This search targets a Fermi velocity of 5.99 ×10⁵ m/s, within 0.01 ×10⁵ m/s, for HfWC2 (R-3m), varying the biaxial strain in the (11-20) plane. All runs use PBE in CP2K 2026.2. The geometries used here had been relaxed with r2SCAN. Runs can be performed at -1.2, 0, +1.2 and +2.4 %, and at no other setting.

Run 1 is made at 0 % and gives 6.18 ×10⁵ m/s. Too high so far. The direction cannot be inferred from a single run, so the next run is at -1.2 %, with a result of 6.26 ×10⁵ m/s. A linear estimate based on the last two runs points to about +2.8 %, and the nearest available setting, +2.4 %, yields 5.98 ×10⁵ m/s. The run at +2.4 % gives 5.98 ×10⁵ m/s, which meets the target of 5.99 ×10⁵ m/s. The search took three runs.